At which biaxial strain in the (001) plane does the volume per atom of Fe2Ni9Pt (P4/mmm) equal 10.95 Å³, within 0.01 Å³? The question is answered by PBEsol calculations in Quantum ESPRESSO. Results may be obtained at 0, +1, +2 and +3 %, but not at intermediate or other settings.

Starting at +1 %, the calculation gives 11.04 Å³.

At this stage the result was too high. It is known that stretching a crystal usually gives it more volume. Accordingly, the search moved to 0 %, where the calculated value was 10.95 Å³.

This result lies within the tolerance, and the search ended.